### Which of the crystals of space group Pm has the wanted volume per atom

The candidates are 15 crystals of space group Pm. The goal is a volume per atom of 28.4 Å³, within 0.6 Å³. We calculate the volume per atom of one candidate after another, with PET-OMAD-S in UPET 0.3.1. The candidates and their known mean atomic mass are listed here.

```
candidate      mean atomic mass (u)
Zr3Si5Ge4C4                      47
Zr3Si2GeN8                       37
Al2Ga2InAs3P2                    59
MgCd3Te2Se2                      97
Si3Sn4C                          71
Li2YSbTeSe3                      74
Ga2In2AsN3                       61
Al2In3AsP2N2                     56
Al3InSb3As                       79
Hf3SiGe2N8                       59
TiPd2PtSi4                       71
Zr4HfTi2NbSi8                    60
ZrHfTi2Mo2N6                     53
Sn2Pb6TeSe7                     135
MgZn2CdS4                        49
```

Among crystals of space group Pm, earlier results link mean atomic mass and volume per atom. A higher mean atomic mass mostly means a larger volume per atom. We pick candidates on that basis. First candidate: Ga2In2AsN3. Result: 15.9 Å³. This is too low, so we need a higher mean atomic mass. Sn2Pb6TeSe7 has 135 u. Its result is 28.5 Å³. This is the crystal we were looking for.